# The pressure at which SiO2 (P3_221) reaches a target lattice parameter a

The question here is which pressure gives SiO2 (P3_221) a lattice parameter a of 4.809 Å, to within 0.010 Å. Calculations with non-SCC DFTB, run in DFTB+, are used to answer it. Within this protocol, a run can be made at each of 0, 1.5, 3 and 4.5 GPa, and at no setting outside this list.

Run 1 is made at 0 GPa. It gives 4.897 Å.
The present result is too high, and pressure usually shortens the lattice parameters. This points to 3 GPa as the next setting. There the value comes out at 4.754 Å.
A linear estimate from the last two points puts the target near 1.8 GPa, so the run is made at 1.5 GPa, the closest setting available, and gives 4.815 Å.
This is within tolerance: 1.5 GPa gives 4.815 Å, close enough to 4.809 Å. That concludes the search after three runs.